**Crystals that contain nickel: matching a target maximum instantaneous d-shell moment**

Target: a maximum instantaneous d-shell moment of 1.05 μB, within 0.03 μB. The candidates are 11 crystals that contain nickel. Their maximum instantaneous d-shell moment is calculated one by one with PBEsol+DMFT in w2dynamics 1.1.5 on the bands of Quantum ESPRESSO 7.5. The geometries were not relaxed in these runs. They had been relaxed with r2SCAN before. DMFT describes the paramagnet at 600 K.

For each candidate, the maximum lasting d-shell moment is known from previous calculations. The table collects these values.

| candidate | max. lasting moment of a d shell (μB) |
|---|---|
| Ni3Sn (Cu3Au type) | 0.092 |
| BaZn2Ni (R3m) | 0.040 |
| NiPd2IrSi4 (Pm) | 0.025 |
| Al2Ni2Cu3Ag3 (Pm) | 0.403 |
| AlNi (C2/m) | 0.052 |
| Co7Ni2 (P-31m) | 0.971 |
| Al3Ni2 (P-3m1) | 0.024 |
| Mg2ZnNiO4 (Pm) | 1.904 |
| Sr2Ni2S5O (Amm2) | 0.150 |
| In2Ni3Sn (P6/mmm) | 0.070 |
| NiGe (CsCl type) | 0.044 |

The candidates are crystals that contain nickel. For such crystals that contain nickel, earlier results link a larger maximum lasting d-shell moment with a larger maximum instantaneous d-shell moment in most cases. The choice relies on this link.

1. The search starts with Al3Ni2. The result is 0.94 μB.
2. The result is below the target. So a crystal with a larger maximum lasting d-shell moment comes next: Sr2Ni2S5O, at 0.150 μB. It yields 1.07 μB.

Sr2Ni2S5O gives 1.07 μB. That meets the target of 1.05 μB. The search took two runs.